# Which of the crystals of three elements has the band gap we want

Here is how I searched the 14 crystals of three elements for one with a band gap of 9.106 eV, to within 0.100 eV. Each band gap was calculated separately with Hartree-Fock in VASP. The geometries come from an earlier relaxation with HSE06, not from these calculations. The mean atomic mass, which did not need calculating, is given for each candidate in the table below.

```
candidate           mean atomic mass (u)
Ba3CdO4 (Amm2)                        74
InAgO2 (P6_3/mmc)                     64
In2Ge2O7 (C2/m)                       44
AlGaSe2 (I4/mcm)                      64
BaCu2O2 (I4_1/amd)                    59
Nb2MoO8 (Cmm2)                        37
SnPb3F12 (P4/mmm)                     61
Ba3PbO4 (Amm2)                        85
BaLi2O2 (I4_1/amd)                    37
Ba3SnO4 (Amm2)                        74
ScAgO2 (P6_3/mmc)                     46
Sn3PbF12 (P4/mmm)                     49
Pt8SeS7 (P1)                         117
AlAgO2 (P6_3/mmc)                     42
```

For crystals of three elements, earlier results show the mean atomic mass and band gap mostly move in opposite directions: where the mean atomic mass is higher, the band gap is mostly smaller. That guided the choice. The search began with Ba3PbO4, at 8.990 eV. Since the result was below the target, I moved to Ba3CdO4, with a lower mean atomic mass of 74 u, and got 9.045 eV. That makes this crystal the one being looked for, and the search stops here.